Search over biaxial strain in the (100) plane for Ag2GeS3 (Cmc2_1), target band gap 0.773 eV within 0.010 eV, using revTPSS in VASP. Geometries come from an earlier relaxation with HSE06. Runs are possible only at 0, +0.8, +1.6 and +2.4 %.

First run at +0.8 %: 0.706 eV.

Too low, and the direction is not yet known, so a second run at +2.4 %: 0.562 eV.

A straight line through the last two results points to about +0.06 %. 0 % is the nearest setting and gives 0.770 eV.

This is within tolerance, and the search ends after three runs.